**Finding the biaxial strain in the (100) plane that gives Ga2SbAs (P-4m2) a chosen density**

For Ga2SbAs (P-4m2), the question is which biaxial strain in the (100) plane brings the density to 5.38 g/cm³ within 0.01 g/cm³. Calculations with PBEsol in GPAW were used to find out. Because the available runs cover just -1.6, -0.8, 0, +0.8 and +1.6 %, the question can only be answered to the resolution of these settings.

A first run was made at 0 %, and the result is 5.42 g/cm³. It is known that stretching a crystal usually lowers its density. As the result up to this point was too high, this pointed towards +0.8 %, which gave 5.36 g/cm³. No setting gave a result within the tolerance. The target of 5.38 g/cm³ lies between the results for 0 % and +0.8 %, which are neighbouring settings, but neither is close enough. The nearer of the two is +0.8 %, with 5.36 g/cm³, and a straight line between the two results reaches the target at about +0.53 %.